Among 8 ruthenium-doped crystals that contain nitrogen, which one has a substitution energy of 2.06 eV, within 0.10 eV? Calculations with PET-OMat-S in UPET check one candidate at a time.

The change in volume per atom of every candidate is known from earlier calculations. Here they are.

```
candidate   crystal structure                      defect  change in volume (%)
HfN                 rock salt  Ru-doped, cell of 32 atoms                 -0.26
ZrHf3Ti2N6               C2/m  Ru-doped, cell of 24 atoms                  0.14
MoN                    P6_3mc  Ru-doped, cell of 32 atoms                 -0.30
ZrTi2CrN4                  Cm  Ru-doped, cell of 32 atoms                 -0.11
WMo3N4                  P-3m1  Ru-doped, cell of 32 atoms                 -0.14
TaNb2N3                 P-6m2  Ru-doped, cell of 24 atoms                 -0.17
Ta5NbN6                    Cm  Ru-doped, cell of 24 atoms                  0.59
In5P3N2                   R3m  Ru-doped, cell of 30 atoms                 -2.17
```

Earlier results for ruthenium-doped crystals that contain nitrogen help here. In these, the substitution energy is mostly higher when the change in volume per atom is larger.

First candidate: Ru-doped ZrHf3Ti2N6. Result: 4.43 eV. Too high. Next is Ru-doped MoN, whose change in volume per atom is smaller (-0.30 %). The result is 2.12 eV. Ru-doped MoN meets the target with 2.12 eV.